Our goal is a crystal with an elastic constant C44 of 119 GPa, within 4 GPa, among 15 crystals of two elements. With PBEsol in the unnamed code, we calculate one candidate at a time until we find one. Before starting, we gather the volume per atom of each candidate from earlier calculations in the following table.

```
candidate,structure,volume per atom (Å³)
SmY,NiAs type,32.180
TiMo3,Pm-3n,15.513
SiGe3,P-4m2,22.005
AlAu,R-3m,16.574
TaCu2,P6/mmm,13.322
GePb,wurtzite,31.500
TiCu,P4/mmm,13.678
TiNi3,Cu3Au type,11.267
ThAg2,P6/mmm,21.986
La2Zn,I4/mcm,26.951
Y6O,P-31m,26.401
AlRh,CsCl type,13.126
NdS,rock salt,22.852
InP,rock salt,20.320
Zr5Se4,I4/m,21.428
```

For crystals of two elements, earlier results suggest that a larger volume per atom mostly goes with a lower elastic constant C44. This trend helps us decide which candidate to try next. The first candidate is GePb, and the calculation gives 17 GPa. Since we are below the target, the next candidate should have a smaller volume per atom. We choose AlRh, whose volume per atom is 13.126 Å³, and get 120 GPa. This crystal is therefore the one we were looking for, and the search ends here.